The target is a band gap of 3.383 eV for Li4ZrTiSi2O10 (P4mm), within 0.010 eV, and the variable to adjust is the biaxial strain in the (001) plane. Each run was a calculation with PBEsol in VASP. Because the available runs cover just -2.4, -1.2, 0, +1.2 and +2.4 %, the question can only be answered to the resolution of these settings.

I started at 0 %, which gives 3.260 eV. The result is too low, and a second point is needed to know which way to go. At -2.4 % the value is 3.382 eV. Since this is within the tolerance, the search stopped at this point, having taken two runs.